Calculations with PBE in the unnamed plane-wave code are used to find at which strain along [010] under uniaxial stress the transverse strain of BaSrHfSnO6 (Pmmm) comes to −0.374 %, within 0.040 %. Runs could be performed at -1.6, -0.8, +0.8 and +1.6 % and at no other settings.

At −1.6 %, the first run yields 0.413 %. Here the value was too high, and a crystal that is stretched in one direction usually shrinks across it. The next setting chosen on that basis was −0.8 %, giving 0.203 %.

On a straight line through the two latest results, the target falls at about +1.40 %, and the run at +1.6 %, the nearest available setting, gives −0.385 %. The result falls within the tolerance, which concluded the search.